For Si3Ge (P3m1), we search for the biaxial strain in the (0001) plane that yields a mean nearest-neighbour distance of 2.355 Å, allowing a deviation of 0.003 Å. Each trial is a calculation with PBE in CP2K. In answering it, we can draw only on calculations at -2.4, -1.2, 0, +1.2 and +2.4 %, the settings at which runs are possible.

We begin at 0 %, where the calculation yields 2.390 Å.

The result up to this point is too high. It is known that stretching a crystal usually moves its atoms apart, so the setting has to be shifted accordingly, and with −1.2 % the calculation gives 2.372 Å.

Drawing a straight line through the two latest results, we expect the target near −2.3 %. We therefore run at −2.4 %, the closest setting available, and obtain 2.355 Å.

Since this is within the tolerance, no further runs are needed, and the search ends after three runs.